We look for the pressure at which Ge2Pb3Se5 (R-3m) has a volume per atom of 26.54 Å³. A result within 0.05 Å³ of this counts as a match. All runs use PBE in CP2K 2026.2. Only the following settings are open to us for calculations: 0, 0.5, 1, 1.5 and 2 GPa. Any answer must come from one of these.

The first run, at 0 GPa, gives 27.03 Å³. Let us use what we know from physics. The current value is too high, and pressure lowers the volume per atom. That points us toward 0.5 GPa, and the calculation gives 26.77 Å³. If we draw a straight line through the last two results, it meets the target at roughly 0.94 GPa. We take the closest available setting, 1 GPa, and get 26.52 Å³. Because this is within the tolerance, the search is finished after three runs.